# Searching among crystals of space group R-3m that contain carbon for a wanted Debye temperature

Our goal is a Debye temperature of 558.13 K, within 20.00 K, and the candidates are 10 crystals of space group R-3m that contain carbon. Each is calculated separately with r2SCAN using the unnamed code.

The table below lists, for each candidate, the mean nearest-neighbour distance obtained in earlier calculations.

```
candidate,mean nearest-neighbour distance (Å)
Lu2C,2.4038
Ti2AsC,2.2905
Y2C,2.4859
ZrAlC2,2.2414
Ti2CO,2.1225
SiC4,1.6090
ZrW3C4,2.1961
ZrTaC2,2.2672
Gd2C,2.4973
MgSn3C4N8,1.5287
```

Earlier results for crystals of space group R-3m that contain carbon show that those with a larger mean nearest-neighbour distance mostly have a lower Debye temperature. This trend guides the choice of which candidate to try next. The first candidate is Gd2C, and its Debye temperature comes out as 216.89 K. Because the last value is too low, the next candidate should have a smaller mean nearest-neighbour distance. ZrW3C4, at 2.1961 Å, is chosen and yields 563.13 K. Because this result meets the target of 558.13 K within the tolerance, this crystal is the one the search was after.